At which strain along [001] under uniaxial stress does the uniaxial stress of BaZrO3 (cubic perovskite) reach -3.1 GPa, within 0.6 GPa? Calculations with PET-MAD-S 1.6+D3(BJ) in UPET 0.3.1 can answer this. Runs were possible at a fixed set of settings only. These were -2, -1, +1 and +2 %.

At +2 %, the calculation gives 5.3 GPa. It is known that more stretching needs more tensile stress. With the value too high, the search turns to +1 %. The result there is 2.8 GPa. Draw a straight line through the last two points. It reaches the target near -1.4 %. At -1 %, the nearest option, the result is -3.1 GPa. The target is reached, and the search ends after three runs.